Question: which of 13 crystals of three elements has an effective hole mass of 0.85 mₑ, within 0.05 mₑ? The effective hole mass is calculated for one candidate at a time, with PBEsol in Quantum ESPRESSO.

Listed here: band gap for every candidate, taken from earlier calculations.

```
candidate     structure  band gap (eV)
Al4Sb3P           P-43m          0.795
ZnBe2N2           P-3m1          3.304
Mg3Hg2Se5         I-4m2          0.532
SrCa3O4            R-3m          3.354
Rb4Br3Cl          Pm-3m          4.356
Mg6AsP3            R-3m          0.469
Si2P2O           Cmc2_1          1.232
LiZnP      half-Heusler          1.144
AsP2N5               Cm          2.388
MgSiS3              R-3          1.513
Ge5SnC6            P31m          2.163
Ba3SrO8            Immm          2.269
Na2Zn2O3         P2_1/c          1.071
```

Among crystals of three elements, a larger band gap mostly goes with a larger effective hole mass, according to earlier results. The choice follows this. Run 1 is MgSiS3. Result: 0.66 mₑ. The result is below target. Next comes Ge5SnC6, whose band gap is larger at 2.163 eV, and it gives 0.44 mₑ. Ge5SnC6 does not fit the trend and moves the value away from the target. The band gap cannot be the whole story. To bring the value up, ZnBe2N2 is chosen (band gap 3.304 eV, larger). Result: 0.61 mₑ. The result lies below the target. The next candidate therefore has a larger band gap: SrCa3O4, at 3.354 eV, which gives 0.82 mₑ. Close enough to 0.85 mₑ, so this crystal is the answer. Stopped after four runs.